# Screening crystals that contain oxygen for a target minimum direct gap

Using HSE06@PBE in GPAW, we look for a crystal with a minimum direct gap of 2.03 eV, within 0.20 eV, among 14 crystals that contain oxygen. The candidates are calculated one by one. The atomic positions and cell shapes were relaxed with PBEsol first.

The table below lists the mean atomic mass of each candidate, which is already known.

<table>
<tr><th>candidate</th><th>structure</th><th>mean atomic mass (u)</th></tr>
<tr><td>CdPbO2</td><td>P2_1/m</td><td>88</td></tr>
<tr><td>Hf4Zn3SnO12</td><td>Im-3</td><td>61</td></tr>
<tr><td>LiAuRe2O8</td><td>I-4</td><td>59</td></tr>
<tr><td>Si2SnPbO8</td><td>Pm</td><td>43</td></tr>
<tr><td>BaSrPdO3</td><td>Imm2</td><td>63</td></tr>
<tr><td>LaPO4</td><td>I4_1/amd</td><td>39</td></tr>
<tr><td>NbInO4</td><td>P-4m2</td><td>45</td></tr>
<tr><td>KAgO</td><td>I4/mmm</td><td>54</td></tr>
<tr><td>GaPO4</td><td>C222_1</td><td>27</td></tr>
<tr><td>Al2Ga2GeO8</td><td>C2/m</td><td>30</td></tr>
<tr><td>ZrHfSi2Ge4O16</td><td>C2/m</td><td>36</td></tr>
<tr><td>K2Li2I2O</td><td>I4/mmm</td><td>52</td></tr>
<tr><td>SnO2</td><td>Fd-3m</td><td>50</td></tr>
<tr><td>ZrSO</td><td>P4/nmm</td><td>46</td></tr>
</table>

Among crystals that contain oxygen, earlier results show the minimum direct gap mostly falling as the mean atomic mass rises: a higher mean atomic mass usually means a smaller minimum direct gap. This guides the search. Starting with ZrHfSi2Ge4O16, we get a minimum direct gap of 3.68 eV. Since we are above the target, we move to a higher mean atomic mass and try SnO2, with a mean atomic mass of 50 u. This gives 3.51 eV. The value is too high, so we choose BaSrPdO3, which has a higher mean atomic mass of 63 u. The calculation gives 2.40 eV. We need a lower result, which points to a higher mean atomic mass. CdPbO2, with 88 u, gives 1.81 eV. The search ends here without a hit. The rule that guided it, combined with what we computed, points to a mean atomic mass somewhere from 63 u to 88 u. There is no untried candidate in that interval, so we stop. For the record, the closest result was the one for CdPbO2, at 1.81 eV.